In this example we had 14 crystals that contain niobium and wanted to find one with a density of states near the Fermi level of 0.394 states/eV per atom, within 0.050 states/eV per atom. We calculated the density of states near the Fermi level with rev-vdW-DF2 in VASP, one candidate at a time. We did not relax the structures in this step. They had already been relaxed with PBEsol. Before starting, we collected the known mean atomic mass of each candidate in a table.

```
candidate              mean atomic mass (u)
TiNb2MoN4 (P-3m1)                      48.2
NbNi4Sn (F-43m)                        74.4
NbCoAgRu (Pmmm)                        90.2
Nb4AlGa3 (Pmmm)                        76.0
ZrNb3 (Cmmm)                           92.5
NbNiSi (half-Heusler)                  59.9
TaNbC2 (P-6m2)                         74.5
NbWSi3Ge (Amm2)                        72.3
NbW2Si6 (Fmmm)                         69.9
NbCoCuAg (Pmmm)                        80.8
Nb7Mo (I4/mmm)                         93.3
NbN (WC type)                          53.5
Hf2TiNbSi4 (Pm)                        76.3
TaNb7 (I4/mmm)                        103.9
```

Our choice was guided by earlier results for crystals that contain niobium. In those, a higher mean atomic mass had mostly come with a higher density of states near the Fermi level.

Our first calculation was for Nb7Mo, which gave 1.276 states/eV per atom. We were above the target. Following the rule of thumb, we tried NbNiSi, whose mean atomic mass of 59.9 u is lower. The result was 0.926 states/eV per atom. Since the value was too high, the next candidate needed a lower mean atomic mass. We took TiNb2MoN4 (48.2 u), which gave 0.403 states/eV per atom. Its result fell within the tolerance of the target, and we ended the search after three runs.